This search asks which biaxial strain in the (001) plane gives Ag (fcc) a density of 10.98 g/cm³, to within 0.01 g/cm³. Each step is an LDA calculation in SIESTA. Only the settings -1.5, -0.75, 0, +0.75 and +1.5 % are available for calculation.

Starting at -0.75 %, we get 11.09 g/cm³. So far the result is too high, and physics points the way: stretching a crystal usually lowers its density. The search therefore tries 0 % and obtains 11.06 g/cm³.

A linear estimate places the target around +2.00 %. We take the nearest setting, +1.5 %, and obtain 10.99 g/cm³. That is within the tolerance, so the search stops here.

The table below lists every run described above, in the order we carried them out.

```
strain (%),density (g/cm³)
-0.75,11.09
0,11.06
1.5,10.99
```